# Target longitudinal speed of sound: a search through crystals that contain titanium

Which of 12 crystals that contain titanium reaches a longitudinal speed of sound of 6.412 km/s? A deviation of up to 0.090 km/s is accepted. The candidates are calculated one after the other, using PET-OMat-S in UPET. Input data: the mean nearest-neighbour distance of each candidate, from earlier calculations.

\begin{tabular}{lrr}
\hline
candidate & structure & mean nearest-neighbour distance (Å) \\
\hline
ZrTi2NbB8 & Cmmm & 1.98 \\
Ti2IrSi2 & P4/mbm & 2.47 \\
TiNiSi & P-62m & 2.42 \\
Ti3VWC5 & R3m & 2.14 \\
TiMnO4 & Cmmm & 1.93 \\
TiNbCo6 & P4/mmm & 2.53 \\
BaTiFe2O6 & R3 & 2.04 \\
Ti3Nb2VN6 & Amm2 & 2.13 \\
Ti3Ta3SiGe2 & P-62m & 2.60 \\
TiVC & P3m1 & 2.06 \\
TiCrN2 & Fd-3m & 2.08 \\
HfTi3AlN3 & P-6m2 & 2.22 \\
\hline
\end{tabular}

Earlier results for crystals that contain titanium show a trend. Those with a larger mean nearest-neighbour distance mostly have a lower longitudinal speed of sound. This guides the choice of candidates. HfTi3AlN3 is calculated first. It gives 7.276 km/s. Too high. The next pick is TiNiSi, whose mean nearest-neighbour distance is larger, at 2.42 Å. It gives 7.062 km/s. Since the value is too high, TiNbCo6 follows. Its mean nearest-neighbour distance of 2.53 Å is larger. The calculation gives 6.206 km/s. The last two results define a straight line. It reaches the target near a mean nearest-neighbour distance of 2.50 Å. Ti2IrSi2 is the nearest candidate left, at 2.47 Å. It gives 6.419 km/s. Its value meets the target of 6.412 km/s within the tolerance. The search stops with this crystal.